Among 12 crystals that contain indium, a crystal with a minimum direct gap within 0.050 eV of 0.363 eV is sought. Each candidate is calculated in turn with LDA, using GPAW. The structures used here had been relaxed with r2SCAN in a previous step.

The known mean atomic mass of the candidates is as follows.

| candidate | structure | mean atomic mass (u) |
|---|---|---|
| Mg2In2CdSiO8 | Cm | 39 |
| Sc5InN6 | P-6m2 | 35 |
| Na3InF6 | Fm-3m | 30 |
| Y2InCu3O6 | C2/m | 48 |
| Al4In2As3P3 | Cm | 55 |
| InAlN2 | Pmn2_1 | 42 |
| ScIn2N3 | Immm | 53 |
| GaIn3P4 | Amm2 | 67 |
| InCuO2 | R-3m | 53 |
| Ga5InP6 | Cm | 54 |
| AlIn3N4 | P-43m | 53 |
| Mg2InAgS4 | I-42m | 50 |

The choice is guided by earlier results for crystals that contain indium, in which a higher mean atomic mass mostly coincides with a smaller minimum direct gap.

The first candidate is Na3InF6, with a minimum direct gap of 4.671 eV. Above the target, the search moves to a higher mean atomic mass and takes GaIn3P4 (67 u). This gives 0.384 eV. The crystal matches the target value 0.363 eV within the tolerance, which ends the search.